Finding a target mean nearest-neighbour distance among crystals that contain tellurium

Target: a mean nearest-neighbour distance of 2.914 Å, tolerance 0.020 Å, among 10 crystals that contain tellurium. The calculations use PBE+D3(BJ) in GPAW and treat one candidate at a time.

The table gives the known mean atomic mass of each candidate.

| candidate | structure | mean atomic mass (u) |
|---|---|---|
| Sb2Te2S | R3m | 106 |
| TeSe2 | C2 | 95 |
| MoTeS | R3m | 85 |
| CdAsTe3 | C2/m | 114 |
| Bi3SbTe3Se3 | Pm | 137 |
| P2TeO8 | Pnnm | 29 |
| Na2Ga2TeSe3 | P3m1 | 69 |
| Ga4TeSe3 | Cm | 80 |
| SrZrTe6 | Amm2 | 118 |
| Bi4AsTe3SeBr | Cm | 145 |

For crystals that contain tellurium, earlier results link a higher mean atomic mass to a larger mean nearest-neighbour distance in most cases. The search uses this to pick candidates.

1. The first calculation treats CdAsTe3 and yields 2.648 Å.
2. The result stays under the target. The next candidate, Bi3SbTe3Se3, has a higher mean atomic mass (137 u) and gives 2.916 Å.

This is the crystal sought. The search takes two runs in all.